Our question is this: which biaxial strain in the (110) plane brings the minimum optical phonon frequency of YN (rock salt) to 224.16 cm⁻¹, to within 2.00 cm⁻¹? To find out, we run calculations with MACE-MPA-0+D3(BJ) in MACE 0.3.16. One practical point before we go on: calculations can be done only at -1.6, -0.8, +0.8 and +1.6 %.

For a start, we try -1.6 %, which gives 229.62 cm⁻¹. Here is what we know so far: the first run used the end of the range, and its value is too high. The remaining settings all lie on one side of it. Trying -0.8 % next, we get 224.98 cm⁻¹. That is close enough to the target of 224.16 cm⁻¹, so the search stops here after two runs.